I looked for the biaxial strain in the (010) plane at which the volume per atom of Sc4InN5 (Immm) hits 11.95 Å³ (tolerance 0.02 Å³), using PET-OMat-S in UPET. Runs are only available at -0.8, 0, +0.8 and +1.6 %.

A first run at 0 % gives 11.83 Å³.

Since stretching a crystal usually gives it more volume and the value so far is too low, +0.8 % is the next setting to try. It gives 11.95 Å³.

Close enough to 11.95 Å³, so that ends the search after two runs.